Our aim was to tune the biaxial strain in the (10-10) plane until the volume per atom of ZrSiC2 (P6_3mc) came within 0.020 Å³ of 12.899 Å³. All runs were done in VASP with PBEsol. The runs were limited to -3, -2, -1 and 0 %, so no other settings were available to us.

At 0 %, the result is 13.203 Å³. Our current value is too high. From physics we expect that stretching a crystal usually gives it more volume. Following that, we chose -1 %, and it gave 13.048 Å³.

A straight line through the last two runs reaches the target at about -2.0 %. The nearest setting we can use is -2 %, and it gives 12.897 Å³. This meets the target of 12.899 Å³ within the tolerance, which ends the search.

All of the runs described so far are summarised in the table below, in the order in which they were made.

```
strain (%)  volume per atom (Å³)
0                         13.203
-1                        13.048
-2                        12.897
```